Which of these 12 crystals of four elements has a minimum direct gap of 3.70 eV, within 0.10 eV? I calculated the minimum direct gap with PBE in SIESTA, one candidate at a time. I used structures that had already been relaxed with PBEsol. I had the mean atomic mass for every candidate beforehand. Here it is:

```
candidate	structure	mean atomic mass (u)
SrZrAl2O6	P4/mmm	32.9
ScAl2GaN4	P3m1	28.1
Rb2SeI3Cl3	R3m	81.9
Na2TaNbO6	R-3	41.6
Ba2ZrTiO6	Amm2	51.0
ScNb2InO8	P2	39.5
Al2InAs2P	P3m1	58.3
TaNb2VO10	Pm	41.3
Ta3NbSe16I2	F222	97.9
MgZr2PbO6	Pmm2	51.0
Sr2ZrHfO6	Pmna	54.1
ScZn2Al3O8	R-3m	27.5
```

Among crystals of four elements, a higher mean atomic mass has mostly gone with a smaller minimum direct gap in earlier results, so I let that guide which candidate to try.

For Ta3NbSe16I2, the first one I calculated, the minimum direct gap is 0.24 eV.

Since the result is below the target, I picked SrZrAl2O6, with a lower mean atomic mass of 32.9 u. Its result is 2.36 eV.

To bring the value up I chose ScZn2Al3O8, with a lower mean atomic mass (27.5 u). It gives 3.77 eV.

This is the crystal I was looking for, so the search ends here.